**Finding a crystal with a given density of states near the Fermi level among crystals that contain boron**

Which of 12 crystals that contain boron comes to a density of states near the Fermi level of 0.602 states/eV per atom, within 0.020 states/eV per atom, is found by calculating the candidates one after another with PBE in Quantum ESPRESSO 7.5. The table below gives the mean nearest-neighbour distance for each candidate, taken from earlier calculations.

| candidate | structure | mean nearest-neighbour distance (Å) |
|---|---|---|
| TiNbB2 | Pmn2_1 | 2.1026 |
| Mg3InB | Pm-3m | 2.5160 |
| NiB | Cmcm | 1.9457 |
| MnMoB2 | I4_1md | 2.0356 |
| MoB4 | Immm | 1.8641 |
| ZrB | rock salt | 2.4522 |
| ZrAlB4 | Pmmm | 1.9892 |
| InBAs2 | P3m1 | 2.2549 |
| ReWB | Fmmm | 2.3654 |
| CoPd3B2 | Fmm2 | 2.2766 |
| YRh3B | Pm-3m | 2.2746 |
| Hf3BC2 | I4/mmm | 2.3061 |

For crystals that contain boron, earlier results suggest a useful rule: where the mean nearest-neighbour distance is larger, the density of states near the Fermi level is mostly higher too. This helps decide which candidate to try.

1. First in line is MoB4, with a result of 0.084 states/eV per atom.
2. The result is below the target. Turning to a crystal with a larger mean nearest-neighbour distance, we pick ReWB (2.3654 Å) and get 0.555 states/eV per atom.
3. A linear estimate from the two latest results suggests a mean nearest-neighbour distance of roughly 2.4154 Å. Among those not yet tried, ZrB is nearest, with 2.4522 Å. Its result is 0.592 states/eV per atom.

This is close enough to the target of 0.602 states/eV per atom, so this crystal is the one the search was looking for, found after three runs.